**Screening crystals of the CsCl type for a target density**

Candidates: 11 crystals of the CsCl type. Target density 4.297 g/cm³ ± 0.400 g/cm³. One calculation per candidate, PBE+SOC, the unnamed code. Mean atomic mass is available for every candidate:

```
candidate  mean atomic mass (u)
RuSi                      64.58
CsI                      129.91
RbBr                      82.69
CsBr                     106.41
KBr                       59.50
AlNi                      42.84
KZn                       52.24
ZnAu                     131.18
PbTe                     167.40
TlBr                     142.14
ZrOs                     140.73
```

For crystals of the CsCl type, earlier results give a trend: where the mean atomic mass is higher, the density is mostly higher. The choice of candidates follows this.

First candidate: PbTe. Density: 8.672 g/cm³. Above target. The next candidate, CsI, has a lower mean atomic mass of 129.91 u and returns 4.243 g/cm³. This crystal fits. No further candidates checked.